Among 11 crystals that contain indium, the search is for a crystal with a band gap of 1.592 eV, allowing 0.060 eV. Each candidate's band gap is computed in turn with LAK in VASP. The atomic positions and cell shapes come from a prior relaxation at the PBEsol level.

The mean atomic mass is already known for each candidate and is listed in the following table.

| candidate | mean atomic mass (u) |
|---|---|
| Sc4In2SbAs (P4/mmm) | 76 |
| InAg5BiO6 (P312) | 74 |
| InCuO2 (P6_3/mmc) | 53 |
| Sc2InN3 (C2/m) | 41 |
| Cr2InCuSe6 (R3) | 76 |
| VInO3 (R3c) | 43 |
| In2Ag5Au (C222) | 121 |
| GaIn3N4 (C2/m) | 59 |
| AlIn6As3P4 (R3m) | 76 |
| Al2InN3 (Immm) | 35 |
| AlIn2Sb2P5 (Cm) | 66 |

For crystals that contain indium, earlier work suggests a general tendency: where the mean atomic mass is higher, the band gap is mostly smaller. The search makes use of this. The search starts with Al2InN3, which gives 3.611 eV. Too high, then. Moving to a higher mean atomic mass leads to Sc4In2SbAs (76 u), for which the calculation returns 0.000 eV. Linear estimation gives a mean atomic mass of about 58 u for the target. Among the candidates left, GaIn3N4 lies nearest at 59 u, and its result is 1.142 eV. A linear estimate from the last two results gives a mean atomic mass of about 52 u. InCuO2 is nearest among those left. Its mean atomic mass is 53 u, and it gives 0.850 eV. Despite its mean atomic mass, InCuO2 leaves the value further from the target than before. The guide is imperfect, and the search goes on from here. Since the value is too low, the next candidate should have a lower mean atomic mass. Sc2InN3, with 41 u, gives 1.613 eV. This crystal is therefore the one sought, and the search ends here.